Screening cadmium-doped crystals for a crystal with a given substitution energy

The task is to pick, from 13 cadmium-doped crystals, a crystal with a substitution energy of 2.98 eV within 0.30 eV. We calculate the substitution energy with r2SCAN in the unnamed plane-wave code, one candidate at a time.

The following table gives the distance to the site's neighbours of the candidates, as found in earlier calculations.

| candidate | crystal structure | defect | mean distance to neighbours (Å) |
|---|---|---|---|
| Cu2ZnSnS4 | Pmn2_1 | Cd-doped, cell of 32 atoms | 2.52 |
| Zn3GaInO6 | R3m | Cd-doped, cell of 44 atoms | 2.26 |
| ScGaO3 | Cm | Cd-doped, cell of 30 atoms | 2.31 |
| ZnInAsSe | R3m | Cd-doped, cell of 28 atoms | 2.68 |
| ScGaCu2O4 | P-3m1 | Cd-doped, cell of 32 atoms | 2.24 |
| CuAu | P4/mmm | Cd-doped, cell of 32 atoms | 2.78 |
| In3AgP2Se2 | P-4m2 | Cd-doped, cell of 32 atoms | 2.56 |
| Li7Sn2 | Cmmm | Cd-doped, cell of 36 atoms | 3.09 |
| Al3In5As4P4 | Cm | Cd-doped, cell of 32 atoms | 2.59 |
| WSi2 | I4/mmm | Cd-doped, cell of 27 atoms | 2.69 |
| ScAlIn2N4 | P2/m | Cd-doped, −1% biaxial strain in the (001) plane, cell of 32 atoms | 2.32 |
| SrTiO3 | I4/mcm | Cd-doped, cell of 40 atoms | 2.13 |
| Zn2GaNO2 | Cmc2_1 | Cd-doped, cell of 36 atoms | 2.16 |

Earlier results for cadmium-doped crystals show that those with a larger distance to the site's neighbours mostly have a lower substitution energy. This guides the choice of the next candidate.

A first calculation for Cd-doped ScAlIn2N4 yields a substitution energy of 2.02 eV. Since the result is too low, we move to Cd-doped Zn3GaInO6, whose distance to the site's neighbours of 2.26 Å is smaller. Its result is 3.09 eV. This is the crystal we wanted, and the search ended after two runs.